Which of 14 crystals that contain molybdenum has a density of 7.9 g/cm³, within 0.3 g/cm³? The density is calculated for one candidate at a time with PET-OMat-S in UPET. The candidates and their known mean atomic masses appear in the table.

```
candidate  structure  mean atomic mass (u)
RuMoSi2         Pmm2                  63.3
MoSi3C4        P-43m                  28.5
ZrMoTe8         P422                 120.8
Mo3Si4Ge2       C2/m                  60.6
VMoSi2Ge2       F222                  58.1
TiTaW2Mo4       R-3m                 122.5
Co2PtMo       I4/mmm                 102.2
Ta2W2Mo         I4mm                 165.1
Mo2P        I4_1/amd                  74.3
VAlMo           I4mm                  58.0
MoSiGe        Pmn2_1                  65.6
VMoB4          P-6m2                  31.7
Hf2TiMoO8      P-4m2                  52.4
Hf2WMoN4        C2/m                  86.6
```

Among crystals that contain molybdenum, a higher mean atomic mass has mostly gone with a higher density in earlier results. The search uses this to choose among the candidates. A first calculation for VAlMo gives a density of 6.4 g/cm³. This is too low, so a crystal with a higher mean atomic mass comes next. It is Mo2P, with a mean atomic mass of 74.3 u, and it gives 7.9 g/cm³. This meets the target of 7.9 g/cm³ within the tolerance. The crystal sought has been found after two runs.